The aim is to find which of 10 crystals that contain gallium has a minimum direct gap of 1.5 eV, to within 0.1 eV. The minimum direct gap is calculated for one candidate at a time with r2SCAN in VASP. Each structure had already been relaxed with PBEsol, and these calculations were performed on the resulting geometries. Each candidate's mean atomic mass is known beforehand and is given in the table below.

| candidate | structure | mean atomic mass (u) |
|---|---|---|
| La2AlGaO6 | P4/mmm | 47.1 |
| Sc3Al2GaN6 | Cm | 28.5 |
| AlGaInSb3 | Cm | 96.1 |
| GaIn2N3 | Pm | 56.9 |
| GaP | Pa-3 | 50.3 |
| Y3GaN4 | P-4m2 | 49.1 |
| Y2Sc2GaInN6 | C2 | 44.7 |
| AlGa3As2P2 | R3m | 56.0 |
| RbGaH4 | I-4m2 | 26.5 |
| Zn3Ga2O6 | R3m | 39.2 |

Among crystals that contain gallium, a higher mean atomic mass has mostly gone with a smaller minimum direct gap in earlier results. This trend is used to choose which candidate to try.

The search starts with GaIn2N3, which gives 0.3 eV. With the value below the target, a candidate with a lower mean atomic mass is needed, and Zn3Ga2O6 (39.2 u) gives 1.5 eV. That matches the target of 1.5 eV to within tolerance, so this crystal is the one sought, found after two runs.